Screening crystals of space group P6_3mc by band gap

The goal is a crystal with a band gap of 1.948 eV, within 0.100 eV. The candidates are 8 crystals of space group P6_3mc. We compute them one after another with r2SCAN in VASP. Before computing these properties, we relaxed each structure with PBE. The following table gives the known mean atomic mass for all candidates.

```
candidate  mean atomic mass (u)
LiCoO2                     24.5
AlGa2Bi3                  132.2
AlGa2P3                    43.2
AlPO4                      20.3
AlGa2Sb3                   88.6
AlGa2N3                    34.7
AlGa2As3                   65.2
NbTlGe2                   110.6
```

Among crystals of space group P6_3mc, those with a higher mean atomic mass mostly have a smaller band gap, according to earlier results. The search uses this trend.

The first candidate is AlGa2N3. Its band gap comes out as 2.773 eV. This exceeds the target. The next candidate has a higher mean atomic mass. We choose AlGa2As3, with 65.2 u, which yields 0.956 eV. By a linear estimate, the target corresponds to a mean atomic mass of about 48.5 u. AlGa2P3, at 43.2 u, is the nearest remaining choice. It yields 1.730 eV. The search ends without a match. The results so far and the search rule place the wanted crystal at a mean atomic mass between 34.7 u and 43.2 u. No untried candidate has a mean atomic mass in that range. The closest result was that of AlGa2P3, at 1.730 eV.